**Zn2SiGeP4 (Pc): finding the right biaxial strain in the (010) plane for a target volume per atom**

Task: tune the biaxial strain in the (010) plane until Zn2SiGeP4 (Pc) has a volume per atom of 19.96 Å³, within 0.07 Å³. All runs are r2SCAN in VASP. The available settings are limited to 0, +1.2, +2.4 and +3.6 %, and the answer must be sought among these.

Starting point 0 %, result 19.39 Å³.

With the value too low and knowing that stretching a crystal usually gives it more volume, we step over to +2.4 %. That run gives 20.09 Å³.

Since 0 % and +2.4 % bracket the target, +1.2 % is next. Result: 19.74 Å³.

This search ends without a match. The target, 19.96 Å³, lies between the results of the neighbouring settings +1.2 % and +2.4 %, and neither is close enough. +2.4 % comes nearest, giving 20.09 Å³. A linear estimate puts 19.96 Å³ at roughly +2.0 %.